A search among films that contain oxygen for a given electron affinity

Among 11 films that contain oxygen, one with an electron affinity of 3.576 eV, within 0.090 eV, is sought. Calculations with PBEsol+D3 in SIESTA 5.4.2 are run one candidate at a time. The structures used here were relaxed with PBEsol before these calculations were made. The band gap of every candidate is known from earlier calculations. We list them below.

\begin{tabular}{lrrr}
\hline
candidate & crystal structure & film & band gap (eV) \\
\hline
KBrO3(11-20) & – & 12 Å, O at the surface & 3.88 \\
GaInO3(100) & C2/m & 12.7 Å & 1.73 \\
LaGaO3(11-20) & R-3c & 5.5 Å & 2.98 \\
AlInO3(11-20) & R3c & 7.7 Å & 1.79 \\
CdSe2O5(001) & C2/c & 7.8 Å & 3.00 \\
Al2O3(11-20) & R-3c & 4.8 Å & 2.91 \\
GaBiO3(11-20) & R3c & 8.3 Å & 2.26 \\
K2SBr2O5(11-20) & – & 12 Å, S at the surface & 3.04 \\
MgZnO2(10-10) & R-3m & 3.5 Å & 1.63 \\
LiAlO2(001) & P4\_12\_12 & 11.0 Å & 3.86 \\
MgZn5O6(10-10) & P31m & 9.7 Å & 1.74 \\
\hline
\end{tabular}

We choose candidates using a trend in earlier results for films that contain oxygen. In these, the electron affinity is mostly smaller when the band gap is larger.

AlInO3(11-20) is the first candidate. It gives 4.826 eV. Too high. A crystal with a larger band gap is next. CdSe2O5(001) has 3.00 eV and gives 3.515 eV. This matches the target of 3.576 eV. The search stops with this crystal.